Using SevenNet-0 in SevenNet 0.13.0, we search for the biaxial strain in the (001) plane that gives Hf3PbO8 (Immm) a mean nearest-neighbour distance of 2.075 Å, within a tolerance of 0.002 Å. Keep in mind that the runs are limited to -3, -2, -1 and 0 %.

Starting at -3 %, we obtain 2.060 Å. The current value is too low. From physics, stretching a crystal usually moves its atoms apart, so the search moves on to -1 %. The result is 2.088 Å. Drawing a straight line through the last two results, we expect the target at about -1.9 %. At -2 %, the nearest setting we can use, the result is 2.074 Å. That is within the tolerance, so the search ends here after three runs.

The table below lists all the runs described above, in the order they were made.

```
strain (%)	mean nearest-neighbour distance (Å)
-3	2.060
-1	2.088
-2	2.074
```